### Crystals of space group Cm: identification of a crystal with a specified bulk modulus

Target: bulk modulus of 164.7 GPa, within 6.0 GPa, among 15 crystals of space group Cm. Method PET-MAD-S 1.6, program UPET, one candidate per run. The volume per atom of each candidate, taken from earlier calculations, is listed below.

| candidate | volume per atom (Å³) |
|---|---|
| Ga6PN5 | 12.62 |
| Sr3CdSiGe4 | 25.00 |
| AlInP2 | 23.00 |
| Zr3Ti3C2N4 | 11.11 |
| VGaSb4S10 | 24.88 |
| WMoSi3Ge | 13.73 |
| AlInBP3 | 18.64 |
| Zn3HgTe3Se | 28.69 |
| Al2In4As3N3 | 19.29 |
| TaNbP2 | 15.95 |
| PtSnTe2S2 | 26.87 |
| BaMgBr2F2 | 23.55 |
| AlGaSbAs | 25.91 |
| Al3Ga2InAs3P3 | 22.43 |
| Cd6TeSe5 | 29.87 |

For crystals of space group Cm, a larger volume per atom has mostly been found together with a lower bulk modulus in earlier results. The next candidate was selected on this basis. The first candidate is Cd6TeSe5. Its bulk modulus comes out as 45.4 GPa. This is too low, so a crystal with a smaller volume per atom is taken next: AlInBP3, with 18.64 Å³. It gives 91.8 GPa. Since the result is too low, Ga6PN5 follows, its volume per atom being smaller at 12.62 Å³. It gives 160.5 GPa. With this result the search ends, since this crystal is the one being looked for.